Calculations with LDA in VASP 6.6.1 are used to determine the biaxial strain in the (010) plane at which the volume per atom of TaCo4Ni2Mo (Amm2) equals 11.23 Å³, within 0.02 Å³. Runs can be performed at -0.8, 0, +0.8 and +1.6 %, and at no other setting.

Starting at 0 %, the calculation returns 11.13 Å³.

It is known that stretching a crystal usually gives it more volume. As the value was too low, the search moved to +1.6 %, and the result was 11.35 Å³.

Linear estimation from the last two runs places the target near +0.73 %. The closest available setting, +0.8 %, gives 11.24 Å³.

This meets the target within the tolerance. In total, three runs were needed.